Calculations with r2SCAN in VASP 6.6.1 are used to determine the biaxial strain in the (0001) plane at which MgZn3O4 (P3m1) attains a mean nearest-neighbour distance of 1.977 Å, to within 0.001 Å. It should be kept in mind that the available settings are restricted to -1.6, -0.8, 0, +0.8 and +1.6 %, and no calculation can be performed between or beyond them.

The first run, at 0 %, gives 1.973 Å. It is known that stretching a crystal usually moves its atoms apart. With the current value too low, this fixes the side on which the search must continue, and the run with +0.8 % returned 1.979 Å. The search therefore stops here. The target value 1.977 Å lies between the results for the adjacent settings 0 % and +0.8 %, but both miss it by more than the tolerance allows. The better of the two is +0.8 %, with 1.979 Å, while a straight line through both results meets the target at approximately +0.53 %.